### Dependence of the minimum direct gap of GaInO3 (I4/mcm) on pressure

This section finds, by HSE06@PBE calculations in GPAW, the pressure at which the minimum direct gap of GaInO3 (I4/mcm) comes within 0.007 eV of 1.863 eV. All structures had been relaxed with PBEsol before these calculations. Calculations are available only at 0, 2.5, 5 and 7.5 GPa.

An initial calculation at 0 GPa gives 1.812 eV. Run 1 was placed at a boundary setting and returned a value below the target. All remaining candidates lie on one side of it. The next run, at 5 GPa, returned 1.907 eV.

The straight line through the previous two results meets the target at roughly 2.7 GPa, so the next run is at 2.5 GPa, the closest setting available. It gives 1.859 eV. This meets the target within the tolerance. No further runs were made.